### The search for a specified ionisation energy among films that contain germanium

Among 11 films that contain germanium, we seek one with an ionisation energy of 5.486 eV (within 0.050 eV). Candidates are calculated singly, with LDA in GPAW, until one meets this. The crystal structures had been relaxed beforehand with another method, r2SCAN.

Earlier calculations give the band gap for every candidate, as set out in the following table.

| candidate | crystal structure | film | band gap (eV) |
|---|---|---|---|
| SiGe(010) | Cm | 7.9 Å, H-capped | 1.2 |
| GeO2(100) | rutile | 6.6 Å | 2.4 |
| Si4GeSn(010) | Imm2 | 18.0 Å, H-capped | 0.4 |
| SiGe2(100) | C2/m | 11.9 Å, H-capped | 1.0 |
| Si3Ge4C(11-20) | P3m1 | 3.7 Å | 0.7 |
| Ge2Sb2Te5(010) | Cm | 12.0 Å | 0.5 |
| GeSn2Te2Se(11-20) | P3m1 | 8.5 Å | 0.8 |
| MgGeO2(001) | Pnma | 15.1 Å | 1.5 |
| AlGeP(11-20) | P3m1 | 3.9 Å | 1.1 |
| Si2Ge(11-20) | P3m1 | 7.8 Å, H-capped | 1.2 |
| GeSnSeS(11-20) | R3m | 4.0 Å | 1.1 |

Within films that contain germanium, earlier calculations suggest that a larger band gap usually comes with a higher ionisation energy. That tendency guides which candidate is tried next.

1. Starting with AlGeP(11-20), we obtain an ionisation energy of 5.332 eV.
2. As the result lies below the target, the next choice is SiGe(010), with a larger band gap of 1.2 eV. It gives 4.558 eV.
3. This goes against the rule of thumb: SiGe(010) lies further from the target than before. Band gap is therefore not all that matters, and we carry on. Since the value falls short of the target, the next candidate should have a larger band gap. This is MgGeO2(001), at 1.5 eV, which yields 5.518 eV.

This crystal meets the requirement, and the search is complete.